At which biaxial strain in the (001) plane does the density of Ru2SiGe (Pmn2_1) come to 9.135 g/cm³, within 0.010 g/cm³? We answered this with PBEsol calculations in VASP 6.6.1. Only -1, -0.5, 0, +0.5 and +1 % are available as settings for the runs.

Starting at 0 %, we obtain 9.058 g/cm³. It is known that stretching a crystal usually lowers its density. The result so far was too low, so the next setting was −1 %. This gave 9.162 g/cm³.

Between −1 % and 0 % the result crosses the target, so the next setting is −0.5 %. It gives 9.110 g/cm³. −1 % and −0.5 % are adjacent settings, and the target of 9.135 g/cm³ falls between their results. Neither result lies within the tolerance. The search therefore ends without a match. The nearest result is 9.110 g/cm³, from −0.5 %. By linear interpolation, the target would be reached near −0.74 %.